We look for the biaxial strain in the (11-20) plane at which LiNbO2 (P6_3/mmc) has a mean nearest-neighbour distance of 2.1250 Å, within 0.0030 Å, using PBEsol in VASP. Runs are possible only at the following settings: -2, -1, 0, +1 and +2 %.

The first run, at 0 %, gives 2.1098 Å.

So far the result is too low, and stretching a crystal usually moves its atoms apart. That points to +1 % as the next setting. It gives 2.1178 Å.

A straight line through the two latest results hits the target at about +1.9 %. The closest setting is +2 %, with a result of 2.1249 Å.

This result is close enough to 2.1250 Å, so we stop here.

The runs described above are listed here in the sequence in which they were done.

| strain (%) | mean nearest-neighbour distance (Å) |
|---|---|
| 0 | 2.1098 |
| 1 | 2.1178 |
| 2 | 2.1249 |